Matching a target maximum zone-centre phonon frequency without LO shift within a set of crystals of space group P6_3/mmc that contain molybdenum

The aim of this numerical experiment is to find, among 15 crystals of space group P6_3/mmc that contain molybdenum, one whose maximum zone-centre phonon frequency without LO shift is 384.7 cm⁻¹ within 20.0 cm⁻¹. The maximum zone-centre phonon frequency without LO shift is calculated with PET-OMat-S in UPET, one candidate at a time.

The starting point is the bulk modulus of the candidates, taken from earlier calculations and given in the following table.

| candidate | bulk modulus (GPa) |
|---|---|
| Co2Mo | 197.9 |
| AlMo3C2 | 210.1 |
| TiMo2N3 | 313.1 |
| Mn2Mo | 258.4 |
| WMo2N3 | 348.9 |
| MoN | 356.2 |
| TaMoN2 | 356.3 |
| FeMoSn | 148.0 |
| MoB2 | 308.4 |
| CrMoN2 | 345.0 |
| CrMoC2 | 348.6 |
| RuMoN2 | 284.7 |
| Ni2Mo | 231.6 |
| NbMoN2 | 332.2 |
| ScMoC2 | 219.9 |

Since earlier results for crystals of space group P6_3/mmc that contain molybdenum show a higher maximum zone-centre phonon frequency without LO shift mostly accompanying a higher bulk modulus, this relation serves as a guide in the search.

For CrMoC2, with which the search opens, the result is 747.2 cm⁻¹. Because the last result is too high, we move to Co2Mo, whose bulk modulus of 197.9 GPa is lower. The calculation yields 391.0 cm⁻¹. That agrees with the target of 384.7 cm⁻¹ closely enough, so this is the crystal in question, and the search stops.